Search for the pressure at which LaCdCuAu (F-43m) reaches a set volume per atom

The question is at which pressure the volume per atom of LaCdCuAu (F-43m) reaches 19.63 Å³, within 0.07 Å³. I answer it with PBEsol calculations in VASP. My calculations are restricted to the settings 0, 2, 4, 6 and 8 GPa, so I cannot evaluate any value in between.

I begin with a run at 0 GPa and obtain 21.01 Å³.
So far the value is too high. It is known that pressure lowers the volume per atom. I therefore choose 2 GPa as the next setting and obtain 20.54 Å³.
A straight line through the last two runs reaches the target at about 5.9 GPa. The nearest available setting is 6 GPa, which gives 19.75 Å³.
Moving in the same direction, I run next at 8 GPa and obtain 19.41 Å³.
No available setting meets the tolerance. The target of 19.63 Å³ lies between the results for 6 GPa and 8 GPa, which are neighbouring settings, but neither result is close enough. The closer of the two is 6 GPa, at 19.75 Å³. A straight line between the two results reaches 19.63 Å³ at about 6.7 GPa.